**Finding the strain along [100] under uniaxial stress that gives FeMo (Cmme) a target Fermi velocity**

The aim of this search is to find the strain along [100] under uniaxial stress at which the Fermi velocity of FeMo (Cmme) reaches 4.37 ×10⁵ m/s, within 0.01 ×10⁵ m/s. Each run is a PBEsol calculation in FLEUR. The set of settings for which runs can be carried out is fixed to -1, 0, +1 and +2 %.

A first run is made at 0 %. It gives 4.42 ×10⁵ m/s. The value so far is too high, but one run gives no direction. A second run at +2 % gives 4.31 ×10⁵ m/s. From the last two runs, a linear estimate puts the target at about +0.9 %. The run is made at +1 %, the nearest available setting, and gives 4.37 ×10⁵ m/s. This result is within the tolerance, so the search ends here.